**Finding the pressure that gives ZrTiO4 (R-3m) a chosen density**

Our task is to find the pressure at which ZrTiO4 (R-3m) has a density of 5.48 g/cm³, within 0.01 g/cm³. Calculations with SevenNet-0, run in SevenNet, will answer it. Only the settings 0, 3, 6 and 9 GPa are open to calculation, and no values in between can be tried.

Our first calculation is made at 9 GPa. It gives 5.61 g/cm³.

So far the value is too high. Physics gives a clear hint here: pressure raises the density. Following that hint, we move to 3 GPa and obtain 5.48 g/cm³. This is within the tolerance, and the search ends here after two runs.